Search among films that contain iodine for a target electron affinity

Which of 12 films that contain iodine has an electron affinity of 1.63 eV, within 0.08 eV? The electron affinity is calculated for one candidate at a time with PBE in GPAW.

From earlier calculations, the mean nearest-neighbour distance values are as follows.

```
candidate         crystal structure                     film  mean nearest-neighbour distance (Å)
Li2ICl(11-20)                  R-3m                    4.0 Å                               2.4149
Cu2HgI4(101)                  I-42m                   11.1 Å                               2.6117
Cs2IF(11-20)                   R-3m                    4.8 Å                               3.0611
KI(110)                   CsCl type                   12.3 Å                               3.6940
SrI2(001)                      Pnma                   12.8 Å                               3.2338
RbNaICl(110)                   P4mm                    9.7 Å                               2.9530
LiI(110)                  rock salt                    6.4 Å                               2.9118
CsRbI2(11-20)                  R-3m                   13.5 Å                               3.7117
Na3I2Cl(11-20)                P-3m1                    8.8 Å                               2.9186
CsI(110)                  CsCl type                   16.5 Å                               3.9993
Tl3ICl2(11-20)                P-6m2                    4.6 Å                               3.0432
Cs2RbNaI4(11-20)                  –  11 Å, Na at the surface                               3.4006
```

Earlier results for films that contain iodine show that those with a larger mean nearest-neighbour distance mostly have a smaller electron affinity. This guides the choice. Run 1 is Tl3ICl2(11-20). Its electron affinity is 2.58 eV. This is too high, so the next candidate has a larger mean nearest-neighbour distance: KI(110), with 3.6940 Å. It gives 1.99 eV. The result exceeds the target. Next is a crystal with a larger mean nearest-neighbour distance, CsI(110) (3.9993 Å), which gives 1.59 eV. It matches the target of 1.63 eV. Search complete after three runs.